## Tuning the ionisation energy of Sn2SeS (single layer) by biaxial strain in its plane

Problem: for Sn2SeS (single layer), which biaxial strain in its plane brings the ionisation energy to 4.454 eV within 0.020 eV? Each trial is a WC calculation in GPAW 26.7.0. Structures: relaxed with PBEsol before the calculations reported here. The search is restricted to 0, +0.75, +1.5 and +2.25 %, since no other settings can be run.

Start at +1.5 %: the result is 4.507 eV. Too high. A single run does not tell the direction, so we try 0 % as well and get 4.323 eV.

By a straight line through the last two runs, the target lies at about +1.07 %. Running +0.75 %, the closest available, yields 4.414 eV. Between +0.75 % and +1.5 % the result passes 4.454 eV, but no available setting lies within the tolerance. Best: +0.75 %, giving 4.414 eV. A straight line through the two results gives about +1.07 % for 4.454 eV.